**Matching a wanted volume per atom with one of the crystals that contain lead**

Here the search runs over crystals, not settings: 11 crystals that contain lead, each calculated in turn with MACE-MPA-0 in MACE 0.3.16, until one has a volume per atom of 23.4 Å³ within 0.6 Å³. For guidance we use the mean atomic mass, which is known for all candidates:

| candidate | mean atomic mass (u) |
|---|---|
| Ge2SnPb5C4 (P3m1) | 112.33 |
| Ba2Ti3PbO9 (P4/mmm) | 51.30 |
| Zr5CdPb3 (P6_3/mcm) | 132.24 |
| CaCd2PbO4 (P4/mmm) | 67.01 |
| SnPb3Te2S2 (P4/mmm) | 132.45 |
| Mg4PbBi2P2 (P4/mmm) | 87.15 |
| Ba3Ta2PbO9 (P-3m1) | 75.01 |
| SrHf2PbO6 (I-42m) | 74.78 |
| BaSnPb2O6 (P4/mmm) | 76.64 |
| BaSrSnPbO6 (P3m1) | 64.69 |
| TiAl2PbO6 (R32) | 40.50 |

Among crystals that contain lead, a higher mean atomic mass mostly goes with a larger volume per atom, according to earlier results. This helps us choose.

Candidate one is CaCd2PbO4, and its volume per atom is 15.6 Å³. That is too low, so the next crystal should have a higher mean atomic mass: Ge2SnPb5C4, with 112.33 u. It gives 22.0 Å³. A linear estimate from the last two results points to a mean atomic mass near 122.24 u. The closest remaining candidate is Zr5CdPb3, at 132.24 u, which gives 23.1 Å³. So this is the crystal we wanted, found after three runs.